## Searching crystals of space group Pm for a given band gap

Target: a band gap of 1.17 eV, with a tolerance of 0.10 eV, from a pool of 12 crystals of space group Pm. We calculate candidates one by one with PBEsol in Quantum ESPRESSO 7.5. The crystal structures were relaxed beforehand with r2SCAN, a different method from the one used here. This table gives the known mean atomic mass for every candidate.

\begin{tabular}{lr}
\hline
candidate & mean atomic mass (u) \\
\hline
TaNbSe5 & 96 \\
ZrPt3Si2Ge2 & 110 \\
Ta3VO10 & 54 \\
AlGa2As2P & 58 \\
HfPt3Si4 & 110 \\
HfTiTa2Si8 & 68 \\
AlGa2SbAs2 & 73 \\
Sr2CaMgC4O12 & 24 \\
NbW2Mo & 139 \\
TaNbO5 & 51 \\
Sc3InO6 & 35 \\
Al3InO6 & 29 \\
\hline
\end{tabular}

In earlier results for crystals of space group Pm, the band gap was mostly smaller where the mean atomic mass was higher. This tells us which candidate to try next. Starting with AlGa2SbAs2, we get 0.15 eV. Too low. We move to a lower mean atomic mass and take TaNbO5, with 51 u, which gives 1.72 eV. Fit a straight line to the last two results and the target falls at a mean atomic mass of roughly 59 u. We take AlGa2As2P, with 58 u, and get 1.13 eV. That matches the target 1.17 eV within the tolerance, so this is the crystal we wanted.